We look for an elastic constant C13 of 97 GPa, within 5 GPa, among 10 crystals that contain oxygen. The elastic constant C13 is calculated with CHGNet 0.3.0 in the chgnet package, one candidate at a time. We already know the volume per atom of each candidate from earlier calculations:

```
candidate     structure  volume per atom (Å³)
KScSn2O6         P4/mmm                  13.2
Li2NbVO6            R-3                  10.4
Ba2TaFeO6        P4/mmm                  13.9
Ba2Fe2H2Se2O     I4/mmm                  19.4
Sr2MnSiO6         P-3m1                  12.5
Hf2TiMoO8         P-42m                  10.9
CsK2ScV2O8        P-3m1                  17.0
CsGaTc2O6        P4/mmm                  13.6
TiO2             rutile                  10.7
Sr2ScVO6           I4/m                  12.6
```

We can lean on earlier results for crystals that contain oxygen. In those, crystals with a larger volume per atom mostly had a lower elastic constant C13. The choice follows this trend.

The first candidate is Ba2TaFeO6. Its elastic constant C13 comes out as 78 GPa. We are below the target. So we look for a smaller volume per atom. Sr2ScVO6, at 12.6 Å³, gives 100 GPa. That is close enough to 97 GPa. This crystal is the one we wanted.